# Finding the biaxial strain in its plane that gives WMoTe4 (single layer) a target mean nearest-neighbour distance

Target: a mean nearest-neighbour distance of 2.7473 Å for WMoTe4 (single layer), within 0.0020 Å. I vary the biaxial strain in its plane and calculate with Stillinger-Weber, using LAMMPS 22 Jul 2025. The available settings are -0.8, 0, +0.8 and +1.6 %, and nothing in between.

I start at 0 %. It gives 2.7302 Å. Current result: too low. Because stretching a crystal usually moves its atoms apart, the next setting is +0.8 %. It gives 2.7422 Å. Right direction, but not far enough. I go on to +1.6 %. It gives 2.7541 Å. The search ends without a match. +0.8 % and +1.6 % are neighbouring settings whose results bracket 2.7473 Å, yet both miss the tolerance. I keep +0.8 % as the closest, at 2.7422 Å. Interpolating linearly, 2.7473 Å would be reached at about +1.14 %.